### Adjusting strain along [100] under uniaxial stress to reach a target volume per atom in TaW2Mo3 (Pm)

A series of EAM calculations in LAMMPS 22 Jul 2025 was undertaken to establish the strain along [100] under uniaxial stress at which the volume per atom of TaW2Mo3 (Pm) lies within 0.01 Å³ of 16.15 Å³. Runs are possible at -1.5, -0.75, 0, +0.75 and +1.5 % and at no other settings.

The initial run was made at +0.75 % and produced 16.11 Å³.

Because stretching a crystal usually gives it more volume, a value that is too low indicates which side of the range to pursue. The run at +1.5 % was chosen on that basis and yields 16.15 Å³.

The result is within the tolerance, so no further runs are required.